# Target minimum direct gap within a group of crystals of three elements

Question: which of 12 crystals of three elements has a minimum direct gap of 1.0 eV, within 0.1 eV? The minimum direct gap is calculated with HSE06+D3(BJ) in VASP 6.6.1, one candidate at a time. Before these calculations, all structures had been relaxed with r2SCAN. The mean atomic mass of each candidate is already known:

```
candidate	mean atomic mass (u)
CsSnI3 (P4/mbm)	126
CsPbI3 (P4/mbm)	144
BaAgAs (P6_3/mmc)	107
Ga3In2As5 (Imm2)	81
ZnPbO2 (P2_1/m)	76
GaIn5As6 (P3m1)	91
Ga3In2P5 (R3m)	59
CsGeI3 (P4/mbm)	117
MgSnO3 (R32)	38
LiGe2N3 (Cmc2_1)	32
Al4As3P (P-43m)	45
InBP2 (P-4m2)	47
```

For crystals of three elements, earlier results indicate that the minimum direct gap is mostly smaller where the mean atomic mass is higher. The search uses this to decide which candidate to try.

The first candidate is LiGe2N3. Its minimum direct gap is 4.4 eV. Too high. Next is a crystal with a higher mean atomic mass, CsSnI3 at 126 u. Result: 1.0 eV. This is the one that was looked for, with the target of 1.0 eV met.